The aim is to identify, among 13 crystals of three elements, one whose mean nearest-neighbour distance equals 2.096 Å within 0.030 Å. Each candidate is calculated separately in Quantum ESPRESSO using PBE. For all candidates, the mean atomic mass is available in advance, as shown below.

<table>
<tr><th>candidate</th><th>structure</th><th>mean atomic mass (u)</th></tr>
<tr><td>AlPO4</td><td>P6_3mc</td><td>20.33</td></tr>
<tr><td>TiVCu2</td><td>Pmm2</td><td>56.48</td></tr>
<tr><td>CoNiPt2</td><td>Pmmm</td><td>126.95</td></tr>
<tr><td>InNiAu</td><td>P6_3/mmc</td><td>123.49</td></tr>
<tr><td>PdPtS2</td><td>Pmmm</td><td>91.41</td></tr>
<tr><td>ZrNb3O8</td><td>Cmmm</td><td>41.49</td></tr>
<tr><td>Al3BiO6</td><td>Cm</td><td>38.59</td></tr>
<tr><td>Al2AsP</td><td>P4/mmm</td><td>39.96</td></tr>
<tr><td>CaRu2Ge2</td><td>I4/mmm</td><td>77.50</td></tr>
<tr><td>SrMgO4</td><td>I422</td><td>29.32</td></tr>
<tr><td>LiBeP</td><td>P4/nmm</td><td>15.64</td></tr>
<tr><td>Al2Cu3Ir3</td><td>R-3m</td><td>102.66</td></tr>
<tr><td>CdGeN2</td><td>P3m1</td><td>53.26</td></tr>
</table>

Earlier results for crystals of three elements show that those with a higher mean atomic mass mostly have a larger mean nearest-neighbour distance. This trend guides the choice of the next candidate.

The search begins with AlPO4, for which the calculated mean nearest-neighbour distance is 1.568 Å.

This lies below the target. With its higher mean atomic mass of 77.50 u, CaRu2Ge2 is calculated next and gives 2.614 Å.

Linear estimation from the two latest results points to a mean atomic mass near 49.19 u. The remaining candidate closest to this is CdGeN2 (53.26 u), for which the result is 1.946 Å.

A straight line through the last two results puts the target at a mean atomic mass of about 58.70 u. Among the remaining candidates, TiVCu2 comes nearest, with 56.48 u, and it gives 2.595 Å.

After four runs, the search is closed without a result. The rule used to select candidates, taken together with the values already computed, places the required mean atomic mass between 53.26 u and 56.48 u. No untried candidate lies in this range. Of the crystals examined, CdGeN2 came nearest, with 1.946 Å.